We looked for the pressure at which the volume per atom of TiRu (CsCl type) comes to 14.65 Å³, allowing a tolerance of 0.03 Å³. Each run used PBE in ABINIT 10.8.3. Calculations are available only at the following settings: 0, 3, 6 and 9 GPa.

The search begins at 9 GPa, which gives 14.09 Å³. The value so far is too low. Since pressure lowers the volume per atom, the next setting to try is 6 GPa, which gives 14.27 Å³. A straight-line estimate through the last two runs lands at about −0.3 GPa. Since 0 GPa is the nearest available setting, that was run next, giving 14.65 Å³. That meets the target within the tolerance, which ends the search after three runs.

Each run discussed above appears in the table below, in the order it was performed.

```
pressure (GPa),volume per atom (Å³)
9,14.09
6,14.27
0,14.65
```